### Crystals of space group P-42_1m: selection by mean nearest-neighbour distance

Calculations with r2SCAN in VASP 6.6.1, made for one candidate at a time, are used to identify which of 10 crystals of space group P-42_1m has a mean nearest-neighbour distance of 1.7777 Å, within 0.0200 Å. The table below gives the mean atomic mass of each candidate, which is available in advance.

| candidate | mean atomic mass (u) |
|---|---|
| HfSnO4 | 60.2 |
| ZrSnO4 | 45.7 |
| NbWO4 | 56.8 |
| MgAs2O6 | 30.0 |
| Ag3Se2 | 96.3 |
| NaGe5 | 64.4 |
| Sr2MgSn2O7 | 45.7 |
| RuWO4 | 58.2 |
| TiTaO4 | 48.8 |
| TiSnO4 | 38.4 |

For crystals of space group P-42_1m, earlier results indicate that the mean nearest-neighbour distance is mostly larger where the mean atomic mass is higher. This trend guides the choice.

First in line is Sr2MgSn2O7. Its calculated mean nearest-neighbour distance is 2.0442 Å. The value is above the target. Moving to a lower mean atomic mass, the search turns to MgAs2O6 (30.0 u), which gives 1.7837 Å. The result matches the target of 1.7777 Å within the tolerance, so this is the crystal that was looked for.